# Share of Se replaced by Te needed for a given lattice parameter b in SnPbSeS (R3m)

Which share of Se replaced by Te gives SnPbSeS (R3m) a lattice parameter b of 4.18 Å, within 0.01 Å? Runs with PBEsol in the unnamed plane-wave code settle it. Calculations can be done at 0, 33.3, 66.7 and 100 % and at no other setting.

The search starts at 100 %, with a result of 4.31 Å. Starting at the extreme setting left a value that is too high. Every remaining setting lies on one side. The next run uses 66.7 % and gives 4.27 Å.

The last step went the right way but not far enough. At 0 %, further on, the result is 4.18 Å. The result lies within the tolerance, so no further run is needed.